One at a time, 13 crystals of space group P4/mmm that contain nickel are calculated with LDA in FLEUR until one shows a density of states near the Fermi level of 0.560 states/eV per atom, within 0.040 states/eV per atom. The crystal structures had been relaxed with PBEsol before these calculations. Each candidate's mean atomic mass is known beforehand and appears in the table below.

<table>
<tr><th>candidate</th><th>mean atomic mass (u)</th></tr>
<tr><td>Fe5Co2Ni3</td><td>57.3</td></tr>
<tr><td>Co6NiPt</td><td>75.9</td></tr>
<tr><td>Al2CoNi</td><td>42.9</td></tr>
<tr><td>NiAg</td><td>83.3</td></tr>
<tr><td>Co2NiSi3</td><td>43.5</td></tr>
<tr><td>NbAl2Ni4Mo</td><td>59.7</td></tr>
<tr><td>Fe6NiPt</td><td>73.6</td></tr>
<tr><td>CoNiSi4</td><td>38.3</td></tr>
<tr><td>MnNi6Pt</td><td>75.3</td></tr>
<tr><td>Co2NiRu</td><td>69.4</td></tr>
<tr><td>NiRu</td><td>79.9</td></tr>
<tr><td>Co5NiCu2</td><td>60.1</td></tr>
<tr><td>Mn2Ni5Pt</td><td>74.8</td></tr>
</table>

Earlier results for crystals of space group P4/mmm that contain nickel show that those with a higher mean atomic mass mostly have a higher density of states near the Fermi level, which guides the choice among these candidates.

The first candidate is MnNi6Pt, and its density of states near the Fermi level comes out as 1.742 states/eV per atom. Since the result is too high, the next candidate has a lower mean atomic mass. This is CoNiSi4, at 38.3 u, and it gives 0.181 states/eV per atom. A straight line through the last two results puts the target at a mean atomic mass of about 47.3 u. Of those left, Co2NiSi3 comes nearest (43.5 u), and it gives 0.647 states/eV per atom. On a straight line through the two latest results, the target lies near a mean atomic mass of 42.5 u. Among the remaining candidates, Al2CoNi (42.9 u) is closest and yields 0.575 states/eV per atom. The crystal thus meets the target within the tolerance, and the search ended.